The aim is to find, among 11 crystals of space group P-3m1 that contain carbon, one whose elastic constant C44 equals 109 GPa within 8 GPa. Candidates are calculated one at a time with PET-OMAD-S, using UPET. Earlier calculations provide the volume per atom of each candidate, listed as follows.

```json
[
  {"candidate": "K2PdC2", "volume per atom (Å³)": 23.410},
  {"candidate": "Zr2NbC2N", "volume per atom (Å³)": 11.811},
  {"candidate": "HfNbAlC", "volume per atom (Å³)": 15.293},
  {"candidate": "ZrHf2C3", "volume per atom (Å³)": 12.405},
  {"candidate": "TaNb2C3", "volume per atom (Å³)": 11.003},
  {"candidate": "HfTa5C6", "volume per atom (Å³)": 11.123},
  {"candidate": "NbGaC2", "volume per atom (Å³)": 12.722},
  {"candidate": "Ti2TaC2N", "volume per atom (Å³)": 10.053},
  {"candidate": "Ta2NbC3", "volume per atom (Å³)": 10.974},
  {"candidate": "Rb2PtC2", "volume per atom (Å³)": 25.604},
  {"candidate": "Ta2VC3", "volume per atom (Å³)": 10.226}
]
```

Earlier results for crystals of space group P-3m1 that contain carbon show that those with a larger volume per atom mostly have a lower elastic constant C44. This guides the choice of candidates.

1. HfTa5C6 is calculated first and gives an elastic constant C44 of 214 GPa.
2. This is above the target, so a crystal with a larger volume per atom is next: HfNbAlC, with 15.293 Å³. It gives 109 GPa.

It is the crystal that was looked for, and the search ends here.